# Finding the biaxial strain in the (001) plane at which CoSi2 (fluorite) reaches a target volume per atom

To find the biaxial strain in the (001) plane that brings the volume per atom of CoSi2 (fluorite) to 13.030 Å³ (tolerance 0.020 Å³), we ran a series of RPBE calculations in SIESTA. Only the settings -2, -1, 0, +1 and +2 % are accessible in the present set of runs.

Starting from 0 %, we obtain 13.118 Å³. At this stage the result was too high. It is known that stretching a crystal usually gives it more volume, so -1 % was chosen next, giving 13.020 Å³.

This lies within the tolerance, and the search for 13.030 Å³ ended after two runs. Exactly 13.030 Å³ would follow at approximately -0.90 %, as interpolated between the runs.